This search looks for the biaxial strain in the (0001) plane at which GaCuO2 (P6_3/mmc) has a minimum direct gap of 1.346 eV, within 0.008 eV. Each run uses PBE in the unnamed plane-wave code. Runs are available only at -1, 0, +1 and +2 %.

The first setting is 0 %. It gives 1.470 eV.

The value exceeds the target. With only one run the direction is unclear. At -1 %, the second run gives 1.520 eV.

A linear estimate from the last two runs puts the target near +2.5 %. The closest setting is +2 %, which gives 1.351 eV.

This is within the tolerance of the target, so the search stops.